For MgTa2O6 (P4_2/mnm), the pressure was varied to bring the lattice parameter a to 4.61 Å, within 0.01 Å. Each run was a PBEsol calculation in VASP. For this question, the available settings were 0, 4, 8, 12 and 16 GPa, and each run used one of these values.

At 0 GPa, the first calculation gave 4.73 Å. At this point the value was too high. From physics, pressure usually shortens the lattice parameters. Following this, 4 GPa was run next and gave 4.69 Å. A straight line through the last two runs reached the target at about 12.0 GPa. The nearest available setting was 12 GPa, which gave 4.63 Å. From a straight line through the two most recent runs, the target lay at about 14.7 GPa. The next run was made at 16 GPa, the nearest available setting, and gave 4.60 Å. Since this lay within the tolerance, no further runs were needed, and four runs had been made in total.

The following table summarises the runs described above in the order in which they were performed.

\begin{tabular}{lr}
\hline
pressure (GPa) & a (Å) \\
\hline
0 & 4.73 \\
4 & 4.69 \\
12 & 4.63 \\
16 & 4.60 \\
\hline
\end{tabular}